For Al2SiO5 (P-1), I searched for the strain along [001] under uniaxial stress that gives a density of 3.69 g/cm³ within 0.01 g/cm³, using r2SCAN in VASP. The setting can only take the values -3, -1.5, 0, +1.5 and +3 %.

At 0 % the result is 3.67 g/cm³.

The value so far is too low. Since stretching a crystal usually lowers its density, the next setting to try is -3 %, which gives 3.73 g/cm³.

The last two runs, joined by a straight line, reach the target at roughly -1.0 %. At -1.5 %, the nearest possible setting, the result is 3.70 g/cm³.

This meets the target within the tolerance. Total: three runs.

Each run mentioned above is listed below, in the order it was performed.

```
strain (%),density (g/cm³)
0,3.67
-3,3.73
-1.5,3.70
```